At which pressure does the lattice parameter a of LiNbO3 (R-3c) come to 5.11 Å, within 0.01 Å? This question is addressed by PBE calculations performed with CP2K. The settings considered here are limited to 0, 4, 8 and 16 GPa.

The search begins at 8 GPa, where the value is 5.17 Å. The present value is too high. Because pressure usually shortens the lattice parameters, the appropriate next setting is 16 GPa, and this yields 5.11 Å. This value meets the target within the tolerance, and no further calculations are required.